Searching crystals that contain tellurium for a wanted volume per atom

The search runs over 14 crystals that contain tellurium. The target volume per atom is 28.511 Å³, within 0.400 Å³. One candidate at a time gets a PET-OMat-S calculation in UPET 0.3.1. The mean atomic mass is available for all candidates. Here are the values:

```
candidate     structure  mean atomic mass (u)
Pb4TeSe2S        I4/mmm                   143
NaMgCuTe2         P-4m2                    73
MgHgTeSe           Pmm2                   108
MgZn3CdTe5          R3m                    97
Mg4ZnTe3S2          R3m                    61
Cd8Te5S3           P3m1                   102
Sr2PdTeO6          I4/m                    51
Hg7Te5Se2           R3m                   157
Zn4Cd4TeSeS6       Fmm2                    69
W5Te8              C2/m                   149
CdPb4Te5           C2/m                   158
Sr2CdTeS6          I4/m                    61
Hg2TeS            P-4m2                   140
Cu2HgGeTe2S2       Fmm2                    90
```

Earlier results give us a hint for crystals that contain tellurium. Those with a higher mean atomic mass mostly have a larger volume per atom as well. We let this guide the choice. First up is MgZn3CdTe5, which gives 31.870 Å³. The value is above the target. Next comes a crystal with a lower mean atomic mass: NaMgCuTe2, at 73 u. Its result is 28.258 Å³. That is close enough to the target. This crystal is the one, and it took two runs to find.